A crystal with a chosen elastic constant C33 from among crystals of space group P4/mmm that contain oxygen

This search covers 16 crystals of space group P4/mmm that contain oxygen and targets an elastic constant C33 of 250.58 GPa within 9.00 GPa. The elastic constant C33 is calculated for each candidate in turn, with SevenNet-l3i5 in SevenNet.

We start from the formation energy of the candidates, as found in earlier calculations.

| candidate | formation energy (eV/atom) |
|---|---|
| LaScAl2O6 | −3.0663 |
| Ba3MgP2O | −1.2649 |
| Ba2GaSbO6 | −2.1258 |
| Ba2ScTaO6 | −3.1280 |
| Ba2TaAlO6 | −2.9370 |
| NaLaRu2O6 | −1.6457 |
| YCd4AsO4 | −1.2642 |
| NaLaTa2O6 | −2.7551 |
| Ba2RuPbO6 | −1.6694 |
| Sr2ScNbO6 | −3.0212 |
| Sr2ZrRuO6 | −2.4603 |
| BaSrNb2O6 | −2.7640 |
| Sr2ZrPbO6 | −2.4038 |
| Mg2ZnCdO4 | −1.8199 |
| Sr6GaBiO2 | −1.4416 |
| Cs2TaNbO6 | −2.2751 |

Since earlier results for crystals of space group P4/mmm that contain oxygen mostly pair a higher formation energy with a lower elastic constant C33, we choose candidates accordingly.

Our first calculation, for Ba2RuPbO6, yields 185.14 GPa. The result is below the target. Next is Ba2GaSbO6, with a lower formation energy of −2.1258 eV/atom, giving 153.50 GPa. Against expectation, Ba2GaSbO6 moved the result away from the target. The formation energy is clearly only part of the picture, and we continue. Since the value falls short, we try NaLaTa2O6, whose formation energy is lower at −2.7551 eV/atom. It gives 381.75 GPa. Fitting a straight line to the last two results gives a formation energy near −2.3935 eV/atom. Running Sr2ZrPbO6, at −2.4038 eV/atom, yields 252.46 GPa. The calculation for Sr2ZrPbO6 gives 252.46 GPa and meets the target, so the search ends after four runs.